### Locating the pressure at which Cd3Te2S (Cm) attains a required density

Using VASP with r2SCAN, we determined which pressure brings the density of Cd3Te2S (Cm) to 5.442 g/cm³, allowing a deviation of 0.010 g/cm³. Runs are available at 0, 0.5, 1 and 2 GPa and at no other settings.

The initial setting of 2 GPa results in 5.671 g/cm³. Because pressure raises the density, a result that is too high points towards 0.5 GPa. The calculation at that setting gives 5.506 g/cm³.

From the last two runs, a linear estimate puts the target at approximately -0.08 GPa. At 0 GPa, the closest available setting, the value is 5.448 g/cm³. This meets the target within the tolerance, and the search is therefore complete.

For completeness, the calculations are collected in the following table in chronological order.

| pressure (GPa) | density (g/cm³) |
|---|---|
| 2 | 5.671 |
| 0.5 | 5.506 |
| 0 | 5.448 |